The task is to find the biaxial strain in the (11-20) plane at which GaP (wurtzite) has a band gap of 1.09 eV, within 0.03 eV. Calculations with PBE+D3(BJ) in GPAW provide the answer. Only the settings 0, +1.5, +3 and +4.5 % are available for runs.

You start at 0 % and obtain 1.36 eV.

The first value is too high, and the setting behind it already lies at the edge of the range. The remaining candidates all lie on one side, and +3 % comes next. It yields 1.07 eV.

This lies within the tolerance, so the search stops.